We seek the isotropic strain for which the calculated band gap of CdSe (zinc blende) equals 0.30 eV within 0.02 eV. All runs use PBEsol in the unnamed code. Only the settings -3, -2.5, -2, -1.5, -1, -0.5, 0, +0.5, +1, +1.5, +2 and +3 % can be computed.

At 0 %, the starting point, the result is 0.48 eV.
The result exceeds the target, but from one run alone the direction of change is unknown. A second run at -3 % gives 0.66 eV.
From a linear estimate based on the last two runs, the target should be reached at roughly +3.00 %. The nearest available setting is +3 %, so the next run is made there. It gives 0.31 eV.
Since this value is within the tolerance, no further run is needed. In total, the search took three runs.